The target is a lattice parameter c of 6.4618 Å for Zn2Cd3Te5 (Imm2), with a tolerance of 0.0010 Å. The setting varied is the share of Cd replaced by Hg. Each run uses MACE-MPA-0 in MACE 0.3.16. The set of possible settings was limited to 0, 33.3, 66.7 and 100 %.

We begin at 100 %. The result is 6.4750 Å. Since the first setting lies at one end of the range, a result that is too high leaves only one side open. The search moves to 66.7 %. This run gives 6.4617 Å.

The result falls within the tolerance. In total, the search took two runs. By interpolation, the setting for exactly 6.4618 Å is about 67.0 %.